This page tracks a search: what biaxial strain in the (0001) plane brings the mean nearest-neighbour distance of AlSb (wurtzite) to 2.687 Å, to within 0.001 Å? The calculations use PBE in VASP. Only -0.5, 0, +0.5 and +1 % are available as settings for the runs.

Starting at +0.5 %, we obtain 2.704 Å.

So far the result is too high. We know that stretching a crystal usually moves its atoms apart, so the next run uses 0 % and gives 2.695 Å.

From the last two runs, a linear estimate gives about -0.44 %. The nearest setting we can use is -0.5 %, and it gives 2.687 Å.

With this result inside the tolerance, the search is complete.